The maximum gap near the Fermi level of Ga3AsP2 (Cm) is to be brought to 0.84 eV, within 0.03 eV, by a suitable choice of share of Ga replaced by Hg. The calculations use PBE in VASP. The choice is limited to 0, 5.56, 8.33 and 16.67 %, since these are the only settings at which runs can be made.

The search starts at 0 %, with a result of 1.04 eV.
The first run used a setting at one end of the available range, and its result was too high. Only settings on one side of it remain, so the next run uses 8.33 %, which gives 0.71 eV.
Following a straight line through the last two runs, the target lies near 5.0 %. The next run uses 5.56 %, the nearest setting, and gives 0.83 eV.
The target, 0.84 eV, is reached within the tolerance, so the search ends.